Finding the right share of Ge replaced by Si for a chosen density in GeSnO4 (Immm)

At what share of Ge replaced by Si does the density of GeSnO4 (Immm) reach 6.312 g/cm³, to within 0.030 g/cm³? Calculations with PBE in the unnamed plane-wave code answer the question. The choice is limited, as the calculations can be carried out only at 0, 25, 50, 75 and 100 %.

We begin at 75 %, which yields 5.846 g/cm³. This is below the target, but one run alone cannot say in which direction to move. A second run at 50 % gives 6.030 g/cm³.

On a straight line through the last two points, the target falls at about 12 %. The closest setting we can use is 0 %, and it yields 6.321 g/cm³. Close enough to the target of 6.312 g/cm³, that result ends the search.